Among 11 crystals that contain gallium, which one reaches an effective electron mass of 0.207 mₑ, within 0.010 mₑ? We calculate the effective electron mass with LDA in GPAW 26.7.0, candidate by candidate. The geometries come from an earlier relaxation with r2SCAN. Previous calculations already give one property for each candidate. That property is the band gap. The table shows it.

```
candidate     structure  band gap (eV)
GaBP2               R3m          0.404
YAl2GaO6             R3          4.051
Ga5As3P2           Imm2          0.809
AlGa4As5            R3m          0.478
GaAlN2           Pca2_1          3.138
LuAlGa2Se6           R3          0.358
AlGaIn2S6            P1          1.247
AlGa2InO6            R3          2.640
Al5GaSbAs3P2         Cm          0.883
YGaO3               R3c          3.775
Ga3AsP2              Cm          0.972
```

Earlier results for crystals that contain gallium show a trend. Those with a larger band gap mostly have a larger effective electron mass. We use this to guide the choice. The first candidate is LuAlGa2Se6. Its effective electron mass comes out as 0.081 mₑ. We are below the target. We pick a crystal with a larger band gap. That is Ga3AsP2, with 0.972 eV, and it gives 0.156 mₑ. The linear estimate from the last two results is a band gap of about 1.390 eV. Among the remaining candidates, AlGaIn2S6 is nearest, with 1.247 eV. The result is 0.241 mₑ. The search ends here without a match. From the results so far and the rule that guided the search, the wanted crystal should have a band gap between 0.972 eV and 1.247 eV. None of the untried candidates has a band gap in that range. The closest result was that of AlGaIn2S6, at 0.241 mₑ.